## Matching a target shear modulus within crystals of space group P-1 that contain oxygen

To find a crystal among 12 crystals of space group P-1 that contain oxygen with a shear modulus of 62.13 GPa to within 4.00 GPa, sequential MACE-MPA-0+D3(BJ) calculations were carried out in MACE 0.3.16. Prior calculations supplied the mean nearest-neighbour distance for the candidates, which is tabulated as follows.

| candidate | mean nearest-neighbour distance (Å) |
|---|---|
| HfSi2GeO8 | 1.8129 |
| Al2Ge4O11 | 1.7513 |
| Te3SeO12 | 1.8935 |
| Ga2Ge4O11 | 1.7626 |
| SiGeSn2O8 | 1.8615 |
| In2Ge4O11 | 1.7989 |
| In8SiGeO16 | 1.9843 |
| AsP2H5O10 | 1.2608 |
| Ba2Sr2ZrHf3O12 | 2.2094 |
| CaAl2Ga2O7 | 1.8214 |
| LiBH8O7 | 1.1413 |
| SiGe2SnO8 | 1.8489 |

Among crystals of space group P-1 that contain oxygen, a larger mean nearest-neighbour distance had mostly gone with a higher shear modulus in earlier results, and this was used to select the next candidate. For AsP2H5O10, calculated first, the shear modulus came out as 24.35 GPa. This result was too low, so a crystal with a larger mean nearest-neighbour distance was taken next: Al2Ge4O11, with 1.7513 Å, gave 29.37 GPa. The value lay below the target, and the search moved to a larger mean nearest-neighbour distance. The candidate In8SiGeO16, with a mean nearest-neighbour distance of 1.9843 Å, gave 43.70 GPa. Since the value fell short of the target, the next candidate was chosen with a larger mean nearest-neighbour distance. The calculation for Ba2Sr2ZrHf3O12 (2.2094 Å) yielded 89.01 GPa. The interval from 1.9843 Å to 2.2094 Å in mean nearest-neighbour distance was indicated by the results and the search rule as the location of the wanted crystal. No untried candidate lay within it, so the search was closed. The closest computed value was that of In8SiGeO16, 43.70 GPa.